We look for the pressure at which the lattice parameter c of Si3Ge4Pb2C (R3m) reaches 49.662 Å, within 0.040 Å, and answer this with PBEsol calculations in VASP 6.6.1. At present the workflow accepts just the settings 0, 1.5, 3 and 4.5 GPa.

We start at 4.5 GPa and get 49.436 Å. The last run leaves the value too low. It is known that pressure usually shortens the lattice parameters. Accordingly, the next run takes 3 GPa, giving 49.638 Å. This lies within the tolerance, and the search closes after two runs.